Our target is a Fermi velocity of 8.250 ×10⁵ m/s for LaSe (rock salt), within 0.009 ×10⁵ m/s, and the setting to vary is the biaxial strain in the (001) plane. Each run is a PBEsol calculation in CP2K. The calculations can only be run at a fixed set of settings, however: 0, +0.5, +1 and +1.5 %.

The first run, at 0 %, gives 8.313 ×10⁵ m/s. The search began at an extreme setting, and the result came out too high. That leaves settings on one side only. Trying +0.5 % next gives 8.249 ×10⁵ m/s. Close enough to the target of 8.250 ×10⁵ m/s, that result ends the search. Exactly 8.250 ×10⁵ m/s would come at roughly +0.492 %, to judge by interpolating between the runs.